**The pressure at which AsS (C2/c) reaches the wanted effective hole mass**

I looked for the pressure at which AsS (C2/c) has an effective hole mass of 0.609 mₑ, within 0.008 mₑ. The runs used TASK in VASP 6.6.1. The structures were relaxed with rev-vdW-DF2 before these calculations. We can only run it at 0, 1.5, 3 and 4.5 GPa.

The starting point was 0 GPa, which gave 0.741 mₑ. The value from the first run was too high, and that run already used an extreme setting. So the search can only go one way. 1.5 GPa comes next and gives 0.651 mₑ. That went the right way, but not far enough. Next was 3 GPa, further on. It gave 0.610 mₑ. This lies within the tolerance of the target. The search took three runs.